A chosen electron affinity sought among films with (010) faces that contain phosphorus

Among 9 films with (010) faces that contain phosphorus, one with an electron affinity of 3.95 eV, within 0.03 eV, was to be found. Candidates were calculated one at a time with PBE in SIESTA 5.4.2. Structural relaxation had been carried out beforehand with PBEsol. For each candidate the band gap was known beforehand from earlier calculations, as shown in the following table.

```
candidate         crystal structure    film  band gap (eV)
Ga2InP3(010)                   Imm2  17.7 Å            0.9
AlGaAsP(010)                 Pmc2_1  13.6 Å            1.0
Al6SbAs3P2(010)                  Cm  12.1 Å            0.7
Al2Ga3AsP4(010)                  Cm   3.9 Å            1.9
Si2P2S(010)                  Cmc2_1   6.3 Å            0.9
AlIn4Sb2P3(010)                 R3m   4.3 Å            1.7
Al3In2As4P(010)                Imm2   8.2 Å            1.0
AlGaIn2As3P(010)                 Cm  10.3 Å            0.9
AlBP2(010)                       Cm   6.6 Å            0.9
```

For films with (010) faces that contain phosphorus, a larger band gap has been found in earlier results to go mostly with a smaller electron affinity. The choice was guided by this.

A value of 4.04 eV was obtained for Si2P2S(010), the first candidate.

Too high a result was obtained, and the next candidate, AlGaAsP(010), was picked for its larger band gap of 1.0 eV. Its result is 3.96 eV.

This agrees with the target of 3.95 eV within the tolerance, and the search was concluded with this crystal. In total, two runs were made.